Choice of a crystal among crystals that contain tantalum by volume per atom

Of 13 crystals that contain tantalum, one is sought whose volume per atom comes to 10.6 Å³, within 0.3 Å³. Each candidate is calculated in turn with r2SCAN in VASP.

The mean atomic mass of each candidate is already known:

```
candidate    structure  mean atomic mass (u)
LiTaO3          P6_322                    47
TaNb2Sb           Ama2                   122
LuTaO4            Immm                    70
LaTa2AlO8           C2                    55
TaNb2SbO10          Pm                    46
TaCr2CN2          P3m1                    54
Ta2PtW            Ama2                   185
Li4Ta3NbO12         R3                    43
Ta2Mo2Si7Ge       P4mm                    69
TaReTe2S2         Imm2                   114
K2TaBiO6          Amm2                    56
TaNb3Al4O16       Immm                    34
HfTaSiC            R3m                   100
```

The search is guided by a trend seen in earlier results for crystals that contain tantalum: where the mean atomic mass is higher, the volume per atom is mostly larger as well. For the first candidate, Ta2PtW, the volume per atom comes out as 16.8 Å³. The result is too high. A crystal with a lower mean atomic mass follows, TaReTe2S2 at 114 u, and gives 23.1 Å³. Against the rule of thumb, TaReTe2S2 moved the result away from the target. The mean atomic mass alone does not decide the outcome. To lower the result, a crystal with a lower mean atomic mass is taken: TaNb3Al4O16 (34 u). Its result is 10.3 Å³. The result lies within the tolerance, so this crystal is the one sought. The search took three runs.